We want to find the biaxial strain in the (111) plane at which SiGe3C4 (P-43m) has an electronic permittivity of 7.58, give or take 0.03. To do so, we run calculations with PBEsol in VASP. The calculations can only be carried out at a fixed set of settings, namely -3, -1.5, 0, +1.5 and +3 %.

The first run, at 0 %, gives 7.79. The value is above the target, but from one run we cannot yet tell which way the setting should change. A second run at +3 % gives 8.15. Drawing a straight line through the two most recent results points to about -1.7 %. We take the closest setting, -1.5 %, and get 7.67. A linear estimate from the last two runs puts the target near -2.3 %. The nearest setting we can use is -3 %, and it yields 7.59. With this, the target of 7.58 is met within the tolerance, and no further runs are needed.